### Finding the share of Nb replaced by Zr that gives TaNbN (P31m) the right lattice parameter a

The aim here is to find the share of Nb replaced by Zr at which the lattice parameter a of TaNbN (P31m) reaches 5.42 Å, within 0.01 Å. Calculations with MACE-MPA-0 in MACE 0.3.16 provide the answer. Runs are available at 0, 33.3, 66.7 and 100 % and at no other settings.

At 33.3 %, the opening run comes out at 5.39 Å.

That is too low, but a single run does not reveal which way to go, so a second run follows at 0 %. It gives 5.35 Å.

A linear estimate from the last two runs points to roughly 58 %, so the next run uses the nearest available setting, 66.7 %, and yields 5.42 Å.

With that, the target of 5.42 Å is met within the tolerance, and three runs turned out to be enough.

Taken together, the calculations described so far appear in the following table in the order in which they were run.

```
share replaced (%)  a (Å)
33.3                 5.39
0                    5.35
66.7                 5.42
```